## Adjusting biaxial strain in the (001) plane to obtain a given strain normal to the plane for Mn6NiPtN2 (P4/mmm)

Aim: the biaxial strain in the (001) plane that brings the strain normal to the plane of Mn6NiPtN2 (P4/mmm) to −0.500 %, within 0.100 %. Method: LDA in the unnamed plane-wave code. My calculations are restricted to the settings -2.4, -1.2, +1.2 and +2.4 %, so I cannot evaluate any value in between.

The first run, at −2.4 %, gives 1.254 %. So far the value is too high. It is known that a crystal that is stretched in a plane usually gets thinner across it. I therefore choose +1.2 % as the next setting and obtain −0.551 %. This is within the tolerance, so I stop here. Interpolating between the runs, I would expect exactly −0.500 % at about +1.10 %.